We seek the strain along [0001] under uniaxial stress that brings the uniaxial stress of Si3Ge3N8 (R3) to -6.752 GPa, within 1.000 GPa, using PBEsol calculations in GPAW. Given: calculations can be carried out at -3, -1.5, +1.5 and +3 % and at no intermediate or further setting.

Run 1 (+1.5 %): 6.020 GPa.

It is known that more stretching needs more tensile stress. With the value too high, the search moves to -3 %, which gives -13.095 GPa.

Estimate (straight line, last two runs): -1.5 %. Available setting closest to it: -1.5 %, with -6.428 GPa.

That meets the target of -6.752 GPa within the tolerance, so no further run is needed.